What we set out to find was the thickness of a hydrogen-capped film with (001) faces that brought the ionisation energy of SiGe (Pmma) to 4.66 eV within 0.04 eV, using PBE calculations in GPAW. Only the settings 5.6, 11.2, 16.8 and 22.4 Å are admissible for the calculations.

Our first try was at 22.4 Å, which came out at 4.55 eV.

That first run, at the outermost setting, gave a value that was too low. Nothing lay past it, so we went the other way to 11.2 Å, and the result was 4.82 eV.

We had the target bracketed by 11.2 Å and 22.4 Å, so we picked 16.8 Å from the range between them and got 4.64 eV.

That landed within the tolerance, which ended the search.